At what share of Te replaced by Se does the lattice parameter a of PbTe (rock salt) reach 6.4398 Å within 0.0200 Å? Runs with PET-OMAD-S in UPET 0.3.1 settle this. Calculations are available only at 0, 25, 50, 75 and 100 %, so the answer must be chosen from these settings.

The first run, at 25 %, gives 6.3708 Å. This is too low, and one run does not show which way to go, so a second run follows at 50 %. It gives 6.2907 Å. A linear estimate places the target at about 3 %. At 0 %, the nearest available setting, the result is 6.4406 Å. The target of 6.4398 Å is thereby reached within the tolerance, after three runs in total.